## Finding a crystal with a chosen minimum optical phonon frequency among crystals that contain antimony

Here we search among 8 crystals that contain antimony for a minimum optical phonon frequency of 52.9 cm⁻¹. A result within 0.7 cm⁻¹ counts as a match. We calculate the candidates one after another with PBEsol in the unnamed plane-wave code.

The table below lists the bulk modulus of each candidate, known from earlier calculations.

| candidate | bulk modulus (GPa) |
|---|---|
| AlGaSbP (R3m) | 66 |
| Al2SbP (P3m1) | 66 |
| Al5SbAs2P2 (Imm2) | 73 |
| ZrTiCo2Sb2 (P-4m2) | 152 |
| ThSbTe (P4/nmm) | 78 |
| Ga6SbAs5 (P3m1) | 65 |
| AuPdSnSb (P3m1) | 105 |
| Cu3SbTe4 (I-42m) | 58 |

Among crystals that contain antimony, a higher bulk modulus mostly goes together with a higher minimum optical phonon frequency, as earlier results show. This gives us a useful hint for choosing the next candidate.

We begin the search with Ga6SbAs5. The result is 34.2 cm⁻¹. Too low. So the next pick has a higher bulk modulus. AuPdSnSb, with 105 GPa, gives 66.2 cm⁻¹. The last two results define a straight line, and that line meets the target at a bulk modulus of about 88 GPa. Of the remaining candidates, ThSbTe, with 78 GPa, is the best match. It gives 52.5 cm⁻¹. We can stop here: this crystal meets the target of 52.9 cm⁻¹.